Net spin moment per atom as a criterion for choosing among films that contain iron

For 8 films that contain iron, the net spin moment per atom is not yet known. The crystal that reaches 2.016 μB, within 0.070 μB, is located by calculating the candidates successively with PW91 in GPAW 26.7.0. The crystal structures had previously been relaxed with PBE, and these calculations were made on the relaxed structures. The table below gives, for each candidate, the density of states near the Fermi level obtained in earlier calculations.

```
candidate      crystal structure                     film  DOS within 0.2 eV of the Fermi level (states/eV per atom)
Ga2Fe5B3(001)                  –   7 Å, Ga at the surface                                                      0.682
FeReMo(001)                    –  13 Å, Re at the surface                                                      1.010
FeMo2(001)                     –  13 Å, Mo at the surface                                                      0.918
FeCo(100)                   C2/m                    4.2 Å                                                      1.490
MnFe4(111)                     –   8 Å, Mn at the surface                                                      1.384
KFe2As2(101)              I4/mmm                    3.6 Å                                                      0.657
Fe4Ni(111)                     –   8 Å, Ni at the surface                                                      1.007
FeB(001)                       –    7 Å, B at the surface                                                      0.812
```

For films that contain iron, previous results indicate that the net spin moment per atom is mostly larger where the density of states near the Fermi level is higher. The choice of the next candidate is based on this trend. For FeB(001), the first candidate, the calculation yields 0.717 μB. Since the value is too low, MnFe4(111) is calculated next, its density of states near the Fermi level (1.384 states/eV per atom) being higher. The result is 2.704 μB. This is too high, so a crystal with a lower density of states near the Fermi level is taken next: FeReMo(001), whose density of states near the Fermi level is 1.010 states/eV per atom. It gives 0.747 μB. The search ends without a match. From the results so far and the rule that guided the search, the wanted crystal should have a density of states near the Fermi level between 1.010 states/eV per atom and 1.384 states/eV per atom. None of the untried candidates falls in that range. The closest result was that of MnFe4(111), at 2.704 μB.